This search looks for a longitudinal speed of sound of 3.0 km/s, within 0.1 km/s, among 10 crystals that contain tellurium, calculating one candidate at a time with PBEsol in the unnamed code. The table lists the volume per atom for each candidate, taken from earlier calculations.

| candidate | structure | volume per atom (Å³) |
|---|---|---|
| Cs2BiSbTe4 | C2/m | 38.9 |
| MgCu2GeTe4 | I-42m | 27.8 |
| CdAu2SnTe4 | I-42m | 32.5 |
| ThTeO | P4/nmm | 21.0 |
| NaMg2AlTe4 | I-42m | 33.5 |
| FeTeO4F | C2/c | 14.2 |
| PdPtTe4 | P-3m1 | 24.1 |
| TaCu3Te4 | P-43m | 25.1 |
| In4Te5S | Cm | 33.9 |
| Ga2CuAgTe2SeS | P1 | 24.5 |

Within crystals that contain tellurium, earlier results indicate that the longitudinal speed of sound is mostly lower where the volume per atom is larger. This guides which candidate comes next.

The search starts with Cs2BiSbTe4, which gives 2.8 km/s.

This is too low, so the next candidate has a smaller volume per atom: In4Te5S, at 33.9 Å³. It gives 2.6 km/s.

The result for In4Te5S moved away from the target, against the rule of thumb, so the volume per atom is not all that counts. The search goes on. Since the result lies below the target, CdAu2SnTe4 comes next, with a smaller volume per atom of 32.5 Å³. Its value is 3.1 km/s.

This crystal fits the target, and no further candidates are needed.